Among 10 crystals of two elements, I searched for one whose transverse speed of sound is 2.36 km/s to within 0.10 km/s. Each candidate was calculated separately with LDA in the unnamed code. The candidates and their known mean atomic mass are as follows.

```
candidate     structure  mean atomic mass (u)
Mg2Si      antifluorite                 25.56
Mg2Sn      antifluorite                 55.77
CdAg             P4/mmm                110.14
WO3           ReO3 type                 57.96
LiPd7             Fm-3m                 93.99
CoPt7             Fm-3m                178.06
YRh           CsCl type                 95.91
Si7Ge3               Cm                 41.45
MoSi2            P6_222                 50.71
VPt3         Cu3Au type                159.05
```

Among crystals of two elements, earlier results indicate that a higher mean atomic mass usually comes with a lower transverse speed of sound. This tells me which candidate to try.

1. Starting candidate: CdAg, result 1.48 km/s.
2. To bring the value up, I picked WO3, with a lower mean atomic mass (57.96 u), and got 4.35 km/s.
3. A straight line through the last two results puts the target at a mean atomic mass of about 94.14 u. Of the remaining candidates, LiPd7 comes nearest (93.99 u), and it gave 2.36 km/s.

This is the crystal the search was meant to find, and no further candidates need checking.